Tuning the phonon-limited hole mobility at 300 K of AlP (zinc blende) by shear strain between [110] and [001]

For AlP (zinc blende), the shear strain between [110] and [001] is sought at which the phonon-limited hole mobility at 300 K equals 140.5 cm²/(V s) within a tolerance of 6.0 cm²/(V s). The calculations use PBEsol in Quantum ESPRESSO 7.5. The mobility also draws on other calculations: HSE06 bands from VASP, and GGA electron–phonon couplings from Quantum ESPRESSO. At settings other than 0, +1.2, +2.4 and +3.6 %, no runs could be done.

At 0 %, the first calculation yields 96.9 cm²/(V s). The first run was made at one end of the available range of settings, and its value was too low. Only settings on one side therefore remain, and the next run, at +2.4 %, gives 189.7 cm²/(V s). A straight line through the last two runs reaches the target at about +1.1 %. The nearest available setting is +1.2 %, which gives 144.1 cm²/(V s). Since this value satisfies the tolerance, the search terminates after three runs.